The biaxial strain in its plane is sought at which the ionisation energy of PtSnSe4 (single layer) reaches 5.36 eV, within 0.01 eV. This is answered by calculations with PBEsol in the unnamed plane-wave code. The runs are limited to -2, -1, 0, +1 and +2 %.

First, +2 % is tried. It gives 5.58 eV. Too high a value was returned by the first run. That run had been made at an extreme setting. For this reason the remaining candidates all lie on one side, and +1 % is taken next. The result is 5.51 eV. A straight line through the last two results points to about -1.1 %. The closest available setting, -1 %, gives 5.36 eV. This is within the tolerance, and the search ends.